At which shear strain between [0001] and [11-20] does the mean nearest-neighbour distance of ZnSiN2 (R-3m) reach 1.9681 Å, within 0.0020 Å? Calculations with r2SCAN in VASP answer this. The data set covers 0, +1.8, +3.6 and +5.4 % and no other settings.

At +5.4 %, the first run gives 1.9630 Å.
The first result, from an end setting, was too low. Settings on one side are all that is left. We try +1.8 % next. The result is 1.9787 Å.
A straight line through the last two runs reaches the target at about +4.2 %. The nearest available setting is +3.6 %. It gives 1.9710 Å.
No available setting works. +3.6 % gives a result on one side of 1.9681 Å and +5.4 % on the other. They are neighbours. Both miss the tolerance. The nearest result is 1.9710 Å, from +3.6 %. Interpolating between the two gives about +4.3 %.